Our question: at what pressure does the lattice parameter a of TaSbO5 (I4mm) reach 5.270 Å, within 0.001 Å? We answer it with r2SCAN calculations in VASP. Runs are possible at 0, 2, 4 and 8 GPa, and at no other setting.

First try: 0 GPa. This gives 5.287 Å.
So far the value is too high. Since pressure usually shortens the lattice parameters, the search moves to 2 GPa. That run gives 5.278 Å.
Fit a straight line to the last two points. The target falls at roughly 3.8 GPa. So we run at 4 GPa, the nearest setting. We get 5.270 Å.
The result lies within the tolerance. The search is over after three runs.